Here's the question. At what biaxial strain in the (001) plane does the volume per atom of HfTiPb2O6 (Pmm2) reach 13.505 Å³, within 0.020 Å³? We answer it with PET-MAD-S 1.6+D3(BJ) calculations in UPET. Runs are possible at 0, +0.8, +1.6 and +2.4 %. That's the full list.

We start at 0 %. That gives 13.420 Å³. So far the value is too low. We know that stretching a crystal usually gives it more volume. So the next setting is +0.8 %. It gives 13.517 Å³. That is close enough to 13.505 Å³. The search is done after two runs.